Finding the biaxial strain in the (010) plane that gives TaMnB2 (Amm2) a chosen Fermi velocity

We look for the biaxial strain in the (010) plane that brings the Fermi velocity of TaMnB2 (Amm2) to 3.12 ×10⁵ m/s, within 0.01 ×10⁵ m/s, using vdW-DF-C09 calculations in SIESTA 5.4.2. Relaxation of the structures was done first, with PBEsol. The accessible settings are limited to -0.75, 0, +0.75 and +1.5 %.

First run: 0 %, giving 3.08 ×10⁵ m/s.
Too low. With one run the direction is unknown, so a second run is made at +0.75 %. It gives 3.04 ×10⁵ m/s.
The last two runs give a linear estimate of about -0.75 %. At -0.75 %, the nearest available setting, the result is 3.12 ×10⁵ m/s.
This matches the target of 3.12 ×10⁵ m/s within the tolerance, so the search ends after three runs.